## Biaxial strain in the (001) plane as a control on the volume per atom of SiGe3O8 (C2)

This exercise finds the biaxial strain in the (001) plane giving SiGe3O8 (C2) a volume per atom of 14.301 Å³, within 0.040 Å³. All runs are PET-MAD-S 1.6 calculations in UPET. Only the settings -1, 0, +1 and +2 % are available for runs.

At 0 %, the first calculation yields 14.573 Å³.

The value so far is too high. Since stretching a crystal usually gives it more volume, the next run uses −1 %. It gives 14.320 Å³.

This falls within the tolerance. The search is complete after two runs.